The target is a volume per atom of 12.808 Å³ for In6WO12 (R-3), with a tolerance of 0.008 Å³. The strain along [0001] under uniaxial stress is varied between runs, each calculated with TPSS in VASP 6.6.1. At settings other than 0, +1.2, +2.4 and +3.6 %, no runs could be done.

At 0 %, the first calculation yields 12.643 Å³. The current result is too low, and stretching a crystal usually gives it more volume. This fixes the side on which the next setting is chosen. At +1.2 % the calculation gives 12.695 Å³.

Drawing a straight line through the two most recent results gives an estimate of about +3.8 %. At the nearest available setting, +3.6 %, the value is 12.807 Å³. The result therefore agrees with the target of 12.808 Å³ within the tolerance, and no further run is needed.